We looked for the pressure at which the change in volume per atom of CuAgCl2 (P-4m2) comes to -2.224 %, give or take 0.300 %. All runs were done with PBEsol in VASP 6.6.1. The available runs cover 1, 2, 3 and 4 GPa, and nothing in between or beyond.

At 3 GPa, the first result is -6.611 %.
Too low so far. To see which way the value moves, we add a run at 4 GPa, which gives -8.733 %.
A straight line through the last two runs reaches the target at about 0.9 GPa. The nearest available setting is 1 GPa, which gives -2.257 %.
That result is within the tolerance, which ends the search.